# Finding the strain along [001] under uniaxial stress that sets the density of Si2C3 (I-4m2)

This search finds the strain along [001] under uniaxial stress for which the density of Si2C3 (I-4m2) equals 3.274 g/cm³ within 0.004 g/cm³. Calculations: r2SCAN, VASP. Calculations exist for -2.4, -1.2, 0, +1.2 and +2.4 % and for no other settings.

We start at -2.4 %. The result is 3.292 g/cm³.
Because stretching a crystal usually lowers its density, a result that is too high calls for a move toward -1.2 %. That run gives 3.273 g/cm³.
That matches 3.274 g/cm³ within the tolerance, and the search is done.